Question: which of the 10 crystals of space group Immm has a volume per atom of 10.8 Å³, within 0.5 Å³? The volume per atom is calculated with PET-MAD-S 1.6 in UPET, one candidate at a time. Each candidate, with its mean atomic mass, which is already known:

| candidate | mean atomic mass (u) |
|---|---|
| Pb5Se2S3 | 129.01 |
| Sc2AlN3 | 26.49 |
| TaNb2N3 | 68.13 |
| Hf2Ta3C5 | 95.99 |
| HfTi2V2N5 | 44.61 |
| Hf4WC5 | 95.79 |
| Ge5SeS4 | 57.04 |
| ZrNbGe2 | 82.35 |
| Y2AlN3 | 41.14 |
| MgZr2TiBi2 | 112.10 |

The choice is guided by earlier results for crystals of space group Immm, in which those with a higher mean atomic mass mostly also have a larger volume per atom.

1. First candidate: Pb5Se2S3, with a volume per atom of 27.9 Å³.
2. Since the last result is too high, the next candidate has a lower mean atomic mass: Y2AlN3, at 41.14 u, giving 12.7 Å³.
3. The last two results, joined by a straight line, place the target near a mean atomic mass of 30.16 u. Sc2AlN3, with 26.49 u, comes nearest and gives 10.3 Å³.

The result matches the target 10.8 Å³, so this is the crystal looked for. The search stops after three runs.